## Biaxial strain in the (10-10) plane required for a given minimum direct gap of ZnGeO3 (R-3)

This search looks for the biaxial strain in the (10-10) plane that gives ZnGeO3 (R-3) a minimum direct gap of 1.976 eV, allowing 0.008 eV. All runs are done in CP2K 2026.2 with PBE. The settings at which a run can be performed are -1, -0.5, 0, +0.5 and +1 %, and no intermediate values are available.

A first calculation at 0 % gives 2.105 eV.

This is above the target. One run does not show which direction lowers the value, so a second run is made at +1 %. It gives 1.980 eV. This is within the tolerance of the target, and the search stops after two runs.